At which biaxial strain in the (001) plane does SiSn3C4 (P-43m) attain a density of 6.16 g/cm³, to within 0.01 g/cm³? This was determined from PBE calculations performed with GPAW 26.7.0. Calculations are available only at the following settings: -0.75, 0, +0.75 and +1.5 %.

The first setting, 0 %, gives a value of 6.11 g/cm³.
Because stretching a crystal usually lowers its density, a value that is too low indicates on which side the target lies. The next run was therefore made at -0.75 % and yielded 6.16 g/cm³.
The result is within the tolerance, so no further runs were required.